Screening crystals that contain silicon for a chosen minimum direct gap

This section searches 16 crystals that contain silicon for a minimum direct gap of 1.70 eV, within 0.20 eV. Each candidate is calculated in turn with LDA in VASP. The crystal structures had been relaxed with r2SCAN before these calculations. Each candidate appears below with its known mean atomic mass.

| candidate | structure | mean atomic mass (u) |
|---|---|---|
| Mg2SiGeO6 | R3 | 24.53 |
| Si3Ge2SnN8 | C2 | 32.88 |
| SiC2N4 | Pn-3m | 15.45 |
| TiSi3O8 | C2/m | 21.68 |
| Si2Ge | P3m1 | 42.93 |
| Si3N4 | P6_3/m | 20.04 |
| SiGeO4 | C222_1 | 27.45 |
| HfSi2PbO8 | Imm2 | 47.49 |
| Sr3Si2As4 | C2/c | 68.75 |
| SiGe5 | I-4m2 | 65.21 |
| Si3Sn2 | C2/m | 64.33 |
| Ge2SiN4 | Cc | 32.77 |
| Ca3SiS | P3m1 | 36.08 |
| Si7SnC8 | Cm | 25.71 |
| SiGeO4 | P2_1 | 27.45 |
| Hf2SiGeO8 | Imm2 | 48.81 |

Among crystals that contain silicon, a higher mean atomic mass mostly goes with a smaller minimum direct gap. The search uses this to pick candidates. Ca3SiS is calculated first. It gives 0.73 eV. The target is higher than this. A lower mean atomic mass is needed. Si7SnC8, with 25.71 u, yields 1.64 eV. The tolerance is met. The search ends after two runs.